Young's modulus of MgO (rock salt) as a function of share of Mg replaced by Zn

At which share of Mg replaced by Zn does the Young's modulus of MgO (rock salt) come to 230 GPa, within 6 GPa? I used PBEsol calculations in VASP to find out. My runs can be set up at 0, 25, 50, 75 and 100 % and nowhere else.

A first calculation at 75 % gives 215 GPa. Too low, but from one run alone I could not tell which way to move. A second run at 25 % gives 274 GPa. Since the target falls between the results at 25 % and 75 %, the next run was at 50 %, between the two. The result is 244 GPa. The target of 230 GPa lies between the results for 50 % and 75 %, two neighbouring settings, but neither result is within the tolerance. The closer of the two is 50 %, with 244 GPa. A straight line between the two results reaches 230 GPa at about 62 %.

The table below lists all runs described above, in the order in which I made them.

```
share replaced (%),Young's modulus (GPa)
75,215
25,274
50,244
```